Tuning the lattice parameter c of Al2GaBN4 (Pm) by pressure

At which pressure does Al2GaBN4 (Pm) have a lattice parameter c of 5.24 Å, within 0.01 Å? We answer this question with PET-OMat-S calculations in UPET 0.3.1. We can only run the calculations at 0, 3, 6 and 12 GPa.

At 0 GPa, our first run yields 5.27 Å. The current value is too high, and pressure usually shortens the lattice parameters. The next setting is therefore 3 GPa. It returns 5.24 Å. This meets the target of 5.24 Å within the tolerance, and the search finishes after two runs.